Here, 10 crystals that contain cadmium are candidates, and the task is to find one whose Young's modulus is 112.77 GPa, within 4.00 GPa. Young's modulus is calculated for each in turn with MACE-MPA-0+D3(BJ) in MACE. Each candidate's formation energy, known from earlier calculations, is given in the following table.

| candidate | structure | formation energy (eV/atom) |
|---|---|---|
| Zn2Al2CdO6 | R3m | −2.140 |
| BeCd2HgS4 | Pmm2 | −0.625 |
| MgCd3Se2S2 | Cmm2 | −0.807 |
| ZnCd3TeSe2S | Cm | −0.548 |
| Li2CdSiO4 | C222_1 | −2.353 |
| Al2CdSnO6 | P-3m1 | −2.242 |
| La2CdSnO6 | P2_1/c | −2.660 |
| MnCdSe2 | Cm | −0.505 |
| Zn3Cd5Se8 | Cm | −0.608 |
| MgZn3CdO5 | R3m | −1.712 |

The choice is guided by earlier results for crystals that contain cadmium: those with a higher formation energy mostly have a lower Young's modulus. For the first candidate, MnCdSe2, the result is 29.39 GPa. Since the result is too low, Al2CdSnO6 is chosen for its lower formation energy (−2.242 eV/atom). It gives 132.99 GPa. A straight line through the last two results puts the target at a formation energy of about −1.903 eV/atom. Of those left, MgZn3CdO5 comes nearest (−1.712 eV/atom), and it gives 94.69 GPa. From a linear estimate through the last two results, the target lies near a formation energy of −1.962 eV/atom. The closest remaining candidate is Zn2Al2CdO6, at −2.140 eV/atom, giving 115.01 GPa. That value lies within the tolerance, and the search among crystals ends here after four runs.